Searching crystals that contain gallium for a given maximum zone-centre phonon frequency without LO shift

Which of 8 crystals that contain gallium has a maximum zone-centre phonon frequency without LO shift of 710 cm⁻¹, within 20 cm⁻¹? To answer this, the candidates are calculated one at a time with PET-MAD-S 1.6 in UPET. The following table collects known values. It lists the bulk modulus of each candidate, as found in earlier calculations.

```
candidate              bulk modulus (GPa)
ScGaP2 (R-3m)                         101
AlGaAu (half-Heusler)                  98
GaPb4 (I4/mmm)                         46
GaIn5P6 (Cm)                           66
Ga5As2P3 (R3m)                         72
Al2Ga3InN6 (Cm)                       187
AlGa3In4AsN7 (Pm)                     143
Ga2CuAsS2 (I-4m2)                      71
```

For crystals that contain gallium, a higher bulk modulus mostly goes with a higher maximum zone-centre phonon frequency without LO shift. The search uses this as a guide.

The search begins with Al2Ga3InN6, which gives 767 cm⁻¹. The result is too high. The next candidate is AlGa3In4AsN7, with a lower bulk modulus of 143 GPa. It gives 704 cm⁻¹. This is the crystal that was looked for. The search ends here.